The question is which biaxial strain in the (0001) plane gives WSe2 (P6_3/mmc) a volume per atom of 19.69 Å³, allowing 0.03 Å³. It is settled by SevenNet-l3i5+D3(BJ) calculations in SevenNet. Runs exist for -1, -0.5, 0, +0.5 and +1 % only.

The search begins at +1 %, with a result of 20.28 Å³. At this point the value is too high. From physics, stretching a crystal usually gives it more volume, so +0.5 % comes next, with a result of 20.13 Å³. A straight line through the last two runs reaches the target at about -0.97 %. The nearest available setting is -1 %, which gives 19.69 Å³. With that, the result lies within the tolerance, and the search stops after three runs.